## Worked example: which biaxial strain in the (0001) plane yields the wanted density for In2NiAgPd (P3m1)

Problem: at which biaxial strain in the (0001) plane does the density of In2NiAgPd (P3m1) reach 8.980 g/cm³, within 0.020 g/cm³? We answer this with calculations using MACE-MPA-0 in MACE. Runs are possible only at the settings -1.5, -0.75, 0, +0.75 and +1.5 %.

Step 1: run at 0 %. The value is 8.894 g/cm³.

We have a value that is too low. It is known that stretching a crystal usually lowers its density. That points the search toward -1.5 %. With -1.5 % we obtain 9.072 g/cm³.

From the last two points, a straight line predicts the target at roughly -0.72 %. We choose -0.75 %, which is closest. The result is 8.984 g/cm³.

This lies within the tolerance, so we are done.